Which of 9 crystals of space group Pm-3 has a density of 9.3 g/cm³ within 0.3 g/cm³? To answer this, the density was calculated candidate by candidate using MACE-MPA-0 in MACE 0.3.16.

The candidates and their known values of mean atomic mass are given in the table below.

| candidate | mean atomic mass (u) |
|---|---|
| SrMgPt6O8 | 88.15 |
| Ta6AlPt | 163.47 |
| Ta6SiGe | 148.30 |
| Nb6SiAs | 82.56 |
| CaMgPt6O8 | 85.18 |
| AlGaMo6 | 84.05 |
| V6GaGe | 56.00 |
| CuPtMo6 | 104.29 |
| BaMgPt6O8 | 91.26 |

Within crystals of space group Pm-3, earlier results link a higher mean atomic mass to a higher density in most cases. The candidates were chosen on this basis.

1. The search starts with CaMgPt6O8, which gives 11.5 g/cm³.
2. Since the value exceeds the target, Nb6SiAs was taken next because of its lower mean atomic mass of 82.56 u. The result is 8.1 g/cm³.
3. Since the value falls short of the target, AlGaMo6 was taken next because of its higher mean atomic mass of 84.05 u. The result is 9.1 g/cm³.

The result matches the target of 9.3 g/cm³ within the tolerance, so this is the crystal sought.